### Search among crystals that contain germanium for a target band gap

Candidates: 8 crystals that contain germanium. Target: a band gap of 1.19 eV, within 0.10 eV. Method r2SCANh, code unnamed, one candidate per run. Before these calculations, all structures were relaxed with r2SCAN.

Each candidate's mean atomic mass is available in advance, as listed here.

```
candidate   structure  mean atomic mass (u)
Si6GeSn            Cm                 44.98
Zr2SiGeO8        Cmm2                 34.26
Zr2SiGeO8        Cmmm                 34.26
Mg3Si2GeP6         C2                 32.30
Zr2SiGeO8        Imm2                 34.26
Zr2SiGeO8       I-4m2                 34.26
In2GeTe         I-42d                107.47
Ti2Pt2SiGe        R3m                 97.77
```

The choice follows a trend seen in earlier results for crystals that contain germanium: where the mean atomic mass is higher, the band gap is mostly smaller. The search starts with Zr2SiGeO8 (I-4m2), which gives 6.18 eV. This is too high, so the next candidate has a higher mean atomic mass: In2GeTe, with 107.47 u. It gives 0.57 eV. A straight line through the last two results puts the target at a mean atomic mass of about 99.38 u. Of the remaining candidates, Ti2Pt2SiGe comes nearest, with 97.77 u. It gives 1.66 eV. The search stops here with no match. For the mean atomic mass, the results so far and the search rule give a range of 97.77 u to 107.47 u, which contains no untried candidate. In total, three runs were made, and the closest was Ti2Pt2SiGe with 1.66 eV.